The question was which of 11 films that contain indium came to a surface energy of 2.143 J/m², within 0.060 J/m². Candidates were calculated one after the other with r2SCAN in VASP 6.6.1. The table below records the mean nearest-neighbour distance of the candidates, taken from earlier calculations.

```
candidate            crystal structure    film  mean nearest-neighbour distance (Å)
InN(110)                   zinc blende  10.6 Å                                2.125
AlInP2(100)                     Pmn2_1   4.0 Å                                2.340
NbInO4(001)                       P2/c  10.3 Å                                1.935
AlInBSb3(010)                       Cm   8.3 Å                                2.434
Ga2InP3(110)                    Cmc2_1   3.9 Å                                2.318
MgInBr3(001)                      Pnma  22.7 Å                                2.739
In3AsP2(100)                    I4/mmm   3.9 Å                                2.557
Ga2In3Sb2As3(11-20)                R3m   4.3 Å                                2.545
Sc4InN5(010)                      Immm   4.5 Å                                2.169
GaInAsN(11-20)                     R3m   7.2 Å                                2.145
Al3InN4(010)                        Cm   4.8 Å                                1.857
```

Among films that contain indium, a larger mean nearest-neighbour distance had mostly gone with a lower surface energy in earlier results. The search was steered by this.

1. The first crystal calculated was Ga2In3Sb2As3(11-20), with a result of 0.403 J/m².
2. Since the value was too low, the next candidate needed a smaller mean nearest-neighbour distance. NbInO4(001), at 1.935 Å, was run and gave 1.368 J/m².
3. The last result was below the target. Next was Al3InN4(010), chosen for its smaller mean nearest-neighbour distance of 1.857 Å, and it gave 2.130 J/m².

That matched the target of 2.143 J/m² within the tolerance, and the search among crystals stopped here.